# MgF2 (rutile): adjusting strain along [001] under uniaxial stress to reach a target band gap

This search concerns MgF2 (rutile): which strain along [001] under uniaxial stress gives a band gap of 7.09 eV, within 0.01 eV? Each run is a PBE calculation in FLEUR. All structures used here come from a prior relaxation with PBEsol. The settings available for the runs are -2, -1, 0, +1 and +2 %, and no others.

At 0 %, the first result is 7.04 eV. That is too low. One run does not show which way to go, so a second run follows at -2 %. It gives 7.14 eV. From the last two runs, a linear estimate points to -1.0 %. Rounding to the nearest available setting, we run at -1 % and obtain 7.09 eV. That is within the tolerance, and the search ends after three runs.

All runs so far are collected in the following table, in chronological order.

```
strain (%)  band gap (eV)
0                    7.04
-2                   7.14
-1                   7.09
```